The question here is which of 13 films that contain zinc has an ionisation energy of 6.1 eV to within 0.1 eV. We calculate the ionisation energy candidate by candidate with HSE06@PBE, using GPAW. All structures were taken from an earlier relaxation with PBEsol. Earlier calculations give the band gap for every candidate, as summarised in the following table.

| candidate | crystal structure | film | band gap (eV) |
|---|---|---|---|
| ZnGeN2(010) | P2_1/c | 6.4 Å | 2.864 |
| ZnHgSeS(11-20) | R3m | 4.1 Å | 2.660 |
| Zn5Te2Se3(100) | Imm2 | 6.2 Å | 2.619 |
| ZnCd2SeS2(100) | Imm2 | 4.1 Å | 3.162 |
| Zn3Te2Se(11-20) | P3m1 | 4.2 Å | 3.265 |
| MgZn2CdS4(11-20) | P3m1 | 9.8 Å | 3.365 |
| Na2Zn2S3(010) | P2_1/c | 3.5 Å | 3.647 |
| SrZnNF(100) | P4/nmm | 7.3 Å | 2.103 |
| ZnGaPS(11-20) | R3m | 3.8 Å | 3.440 |
| LiZnP(110) | – | 8 Å, Li at the surface | 2.041 |
| Zn4TeSe2S(11-20) | P3m1 | 4.0 Å | 3.800 |
| ZnCdTe2(110) | I-42d | 8.9 Å | 2.372 |
| SrZnCdAs2(11-20) | P3m1 | 4.3 Å | 1.668 |

Earlier results for films that contain zinc show that those with a larger band gap mostly have a higher ionisation energy, and we use this to guide the choice among them. The first candidate is ZnGaPS(11-20), with an ionisation energy of 6.5 eV. The value lies above the target, so we move to Zn3Te2Se(11-20), whose smaller band gap of 3.265 eV should help. It gives 6.0 eV. That result lies within the tolerance, which makes this crystal the one sought. The search took two runs in total.